## Identification of a crystal of prescribed density among crystals that contain indium

A density of 6.91 g/cm³, within 0.20 g/cm³, was sought among 15 crystals that contain indium by calculating one candidate at a time with r2SCAN in the unnamed plane-wave code.

The candidates are listed below together with their known mean atomic mass.

| candidate | structure | mean atomic mass (u) |
|---|---|---|
| AlIn3P4 | P3m1 | 61.92 |
| NbInO4 | Cmmm | 45.29 |
| AlGaIn2S6 | Cm | 51.87 |
| In4AgAu | P4/mmm | 127.35 |
| YAlInN3 | P-3m1 | 45.45 |
| In3Cu2Ag2Sn | Pmm2 | 100.75 |
| LaInGe | P6_3/mmc | 108.79 |
| GaInAg2Se4 | P222_1 | 89.52 |
| In4SbAs2P | R3m | 95.23 |
| In2AsN | P3m1 | 79.64 |
| In2CuPSe2 | I-4m2 | 80.35 |
| LiIn2CuSe4 | I-4 | 77.00 |
| AlIn2P3 | P3m1 | 58.26 |
| GaInS3 | R3c | 56.14 |
| InAu2PdSb | P3m1 | 147.39 |

Among crystals that contain indium, a higher mean atomic mass has been found in earlier results to go mostly with a higher density, and the choice of candidates was guided accordingly. The search was begun with In4SbAs2P, for which 5.38 g/cm³ was obtained. This result is too low, so a candidate with a higher mean atomic mass was taken next: LaInGe, with a mean atomic mass of 108.79 u. It gave 6.85 g/cm³. This crystal was therefore identified as the one sought, after two runs.